At which biaxial strain in the (11-20) plane does the mean nearest-neighbour distance of NbN (NiAs type) come to 2.1458 Å, within 0.0020 Å? This is found out here by a series of calculations with PET-OMAD-S, carried out in UPET. Runs are restricted to a fixed set of settings, namely -3, -2, -1 and 0 %.

A value of 2.1950 Å is found in the first run, which is made at 0 %.

A value that is too high has been obtained. As stretching a crystal usually moves its atoms apart, the next run is made at -2 %. This run yields 2.1611 Å.

From the last two runs, a straight line gives about -2.9 % for the target. The closest available setting, -3 %, is chosen, and 2.1459 Å is found.

This is within the tolerance, so the search is complete.